Adjustment of shear strain between [010] and [001] toward a set minimum direct gap for Sc2InN3 (C2/m)

The minimum direct gap of Sc2InN3 (C2/m) was to be brought to 3.44 eV, within 0.01 eV, by choosing the shear strain between [010] and [001]. Each run used GLLB-SC in GPAW. The calculations used structures relaxed beforehand with PBEsol. Runs were possible only at 0, +1.8, +3.6 and +5.4 %.

The first run, at 0 %, gave 3.50 eV.
An initial value above the target, obtained at the limit of the range, left settings on only one side to try. Next was +1.8 %: 3.48 eV.
A straight line through the last two runs reached the target at about +5.4 %. The nearest available setting, +5.4 %, gave 3.40 eV.
A straight line through the two latest runs gave about +3.6 % for the target, so the next run was at +3.6 %, the closest available. It gave 3.44 eV.
This was within the tolerance, and the search for 3.44 eV ended after four runs.